**Determination of the pressure at which BAs (zinc blende) attains a given phonon-limited electron mobility at 300 K**

At what pressure does the phonon-limited electron mobility at 300 K of BAs (zinc blende) come to 1453 cm²/(V s)? A result within 5 cm²/(V s) is accepted, and each run is made with PBEsol in Quantum ESPRESSO. The mobility also draws on other calculations: HSE06 bands from VASP, and GGA electron–phonon couplings from Quantum ESPRESSO. The settings at which a calculation may be performed are restricted to 0, 2.5, 5 and 10 GPa.

A first run is made at 2.5 GPa, and a value of 1390 cm²/(V s) is obtained. The value falls short of the target, but one run does not show which way to go. A further run at 10 GPa is made, and 1450 cm²/(V s) is obtained. This is within the tolerance, and the search is ended.